## Search over thickness of a film with (100) faces for a target surface energy of HfVSi (P4/nmm)

The thickness of a film with (100) faces is sought at which the surface energy of HfVSi (P4/nmm) comes to 2.835 J/m², to within 0.005 J/m². Runs use PBEsol with GPAW 26.7.0. The entries for this crystal cover 3.6, 5.4, 7.2 and 9.1 Å and no other settings.

The first run, at 3.6 Å, gives 2.740 J/m². Because the first run, at the end of the range, gave too low a value, all remaining candidates lie on one side. The next is 5.4 Å, with a result of 2.807 J/m². Continuing in the same direction, the run at 7.2 Å gives 2.818 J/m². Since the last step fell short in the right direction, the search moves on to 9.1 Å. The result is 2.832 J/m². With this run the target of 2.835 J/m² is reached within the tolerance, after four runs in all.

The runs described above appear in the following table in order of execution.

| thickness (Å) | surface energy (J/m²) |
|---|---|
| 3.6 | 2.740 |
| 5.4 | 2.807 |
| 7.2 | 2.818 |
| 9.1 | 2.832 |